Screening crystals of space group P4/mmm by their shear modulus

We search among 11 crystals of space group P4/mmm for one whose shear modulus equals 74 GPa to within 1 GPa. Each candidate is calculated in turn, using CHGNet 0.3.0 in the chgnet package. The table below lists, for each candidate, the mean nearest-neighbour distance obtained in earlier calculations.

```
candidate  mean nearest-neighbour distance (Å)
Ba2VNiO6                                 2.102
Ba2NbFeO6                                2.180
CsGaTc2O6                                2.003
BaHfSO2                                  2.387
Ta3Mo                                    2.839
Sr2NbSnO6                                2.217
CrSO6                                    1.679
CdCuO2                                   2.271
CrMoO6                                   1.852
Ca2VGeO6                                 2.050
KScSn2O6                                 2.175
```

Earlier results for crystals of space group P4/mmm show that those with a larger mean nearest-neighbour distance mostly have a lower shear modulus. This trend guides the choice of which candidate to try next. Our first calculation is for Sr2NbSnO6, and it returns a shear modulus of 58 GPa. Because the last value is too low, the next candidate should have a smaller mean nearest-neighbour distance. CrMoO6, at 1.852 Å, is chosen and yields 73 GPa. This is within the tolerance around the target of 74 GPa, so the crystal sought has been found.